## Zn8Te3Se3S2 (Pm): mean nearest-neighbour distance against biaxial strain in the (001) plane

We search for the biaxial strain in the (001) plane that brings the mean nearest-neighbour distance of Zn8Te3Se3S2 (Pm) to 2.452 Å. The tolerance is 0.001 Å. All runs use Stillinger-Weber in LAMMPS 22 Jul 2025. The runs are limited to -4.5, -3, -1.5 and 0 %.

First run: at -3 %, the value is 2.437 Å. The current value is too low. The next setting follows from physics, because stretching a crystal usually moves its atoms apart. We choose -1.5 %. It yields 2.445 Å. The last two runs, joined by a straight line, hit the target near -0.2 %. The closest available setting is 0 %, which gives 2.452 Å. The result lies within the tolerance. No further runs are needed.

The following table collects every run, in order of execution.

```
strain (%)	mean nearest-neighbour distance (Å)
-3	2.437
-1.5	2.445
0	2.452
```